A target change in volume per atom among yttrium-doped crystals

We look for a change in volume per atom of 1.59 %, to within 0.30 %, among 14 yttrium-doped crystals, calculating the candidates one by one with PBE in GPAW 26.7.0.

Before starting, we gather the distances to the site's neighbours of the candidates from earlier calculations, as shown in the table below.

<table>
<tr><th>candidate</th><th>crystal structure</th><th>defect</th><th>mean distance to neighbours (Å)</th></tr>
<tr><td>SrAl4</td><td>I4/mmm</td><td>Y-doped, cell of 25 atoms</td><td>3.4578</td></tr>
<tr><td>CaH2</td><td>Pnma</td><td>Y-doped, cell of 24 atoms</td><td>2.2845</td></tr>
<tr><td>CaF2</td><td>fluorite</td><td>Y-doped, cell of 24 atoms</td><td>2.3513</td></tr>
<tr><td>BaSrZn2Ge2</td><td>P-6m2</td><td>Y-doped, cell of 24 atoms</td><td>3.4133</td></tr>
<tr><td>BaTi2As2O</td><td>P4/mmm</td><td>Y-doped, cell of 24 atoms</td><td>3.7809</td></tr>
<tr><td>La4Bi3</td><td>I-43d</td><td>Y-doped, cell of 28 atoms</td><td>3.5057</td></tr>
<tr><td>SrCaF4</td><td>P4/mmm</td><td>Y-doped, cell of 24 atoms</td><td>2.3557</td></tr>
<tr><td>CaCdF4</td><td>P4/mmm</td><td>Y-doped, cell of 24 atoms</td><td>2.2831</td></tr>
<tr><td>Zn5CdO6</td><td>P3m1</td><td>Y-doped, cell of 36 atoms</td><td>2.1778</td></tr>
<tr><td>LaCu5</td><td>P6/mmm</td><td>Y-doped, cell of 36 atoms</td><td>3.1702</td></tr>
<tr><td>BaCaSi4</td><td>P2/m</td><td>Y-doped, cell of 24 atoms</td><td>3.0834</td></tr>
<tr><td>La2O3</td><td>P-3m1</td><td>Y-doped, cell of 30 atoms</td><td>2.4482</td></tr>
<tr><td>Li</td><td>bcc</td><td>Y-doped, cell of 54 atoms</td><td>3.2008</td></tr>
<tr><td>ScFe2</td><td>cubic Laves</td><td>Y-doped, cell of 24 atoms</td><td>2.9699</td></tr>
</table>

Earlier results for yttrium-doped crystals show that those with a larger distance to the site's neighbours mostly have a smaller change in volume per atom, and we use this to guide the choice.

We start with Y-doped CaCdF4, which gives 3.56 %.

The result is above the target, so we pick a crystal with a larger distance to the site's neighbours. Y-doped ScFe2, at 2.9699 Å, gives 1.66 %.

Its value matches the target of 1.59 % within the tolerance, so this is the crystal the search was meant to find.